Calculations with PBE in VASP 6.6.1 determine the biaxial strain in the (11-20) plane at which In3BiO6 (R3) has a density of 7.73 g/cm³, to within 0.01 g/cm³. Runs are available only at -1.2, 0, +1.2 and +2.4 %.

Run 1 at 0 % yields 7.63 g/cm³.

The last result was too low. Given that stretching a crystal usually lowers its density, -1.2 % is chosen next. It yields 7.73 g/cm³.

This is within tolerance. The search ends.